For Si4GeSn2C5 (P3m1), the biaxial strain in the (10-10) plane was sought at which the density equalled 4.684 g/cm³ to within 0.010 g/cm³. All runs used r2SCAN in VASP 6.6.1. Only the settings 0, +1.2, +2.4 and +3.6 % were available for runs.

At 0 %, the initial run yielded 4.859 g/cm³. Because stretching a crystal usually lowers its density, and because the value so far was too high, the search continued with +1.2 %. This run gave 4.772 g/cm³. A straight line through the last two runs reached the target at about +2.4 %. The nearest available setting was +2.4 %, which gave 4.686 g/cm³. This was within the tolerance, and the search ended after three runs.